Among 15 crystals of space group Fm-3m that contain oxygen, we seek one with a longitudinal speed of sound of 7.852 km/s within 0.100 km/s. The calculations use r2SCAN as implemented in the unnamed plane-wave code, one candidate at a time. The mean atomic mass is already known for every candidate, as listed below.

| candidate | mean atomic mass (u) |
|---|---|
| KLaZr2O6 | 45.6 |
| Ba2NbRuO6 | 56.5 |
| K2TaVO6 | 40.6 |
| K2TaBiO6 | 56.4 |
| Sr2LiReO6 | 46.4 |
| Ba2AlOsO6 | 58.8 |
| Ba2ZrTaO6 | 64.3 |
| SrCaTi2O6 | 31.9 |
| Ca2LiReO6 | 36.9 |
| Ba2MgTeO6 | 52.3 |
| KLaTi2O6 | 37.0 |
| Zn6SnO8 | 42.6 |
| Ca2AlRuO6 | 30.4 |
| LiRePb2O6 | 70.4 |
| BaSrTi2O6 | 41.7 |

In earlier results for crystals of space group Fm-3m that contain oxygen, a higher mean atomic mass usually accompanies a lower longitudinal speed of sound. Candidates are chosen with this in mind.

The first candidate is K2TaBiO6. Its longitudinal speed of sound comes out as 6.633 km/s. The value lies below the target, so we move to a lower mean atomic mass. KLaZr2O6 has 45.6 u and gives 7.447 km/s. A linear estimate from the last two results suggests a mean atomic mass near 40.2 u. The closest remaining candidate is K2TaVO6, with 40.6 u. Its result is 8.012 km/s. We draw a straight line through the last two results. It places the target near a mean atomic mass of 42.0 u. The nearest remaining candidate, BaSrTi2O6 at 41.7 u, gives 7.856 km/s. The search is complete after four runs, as this crystal meets the target within the tolerance.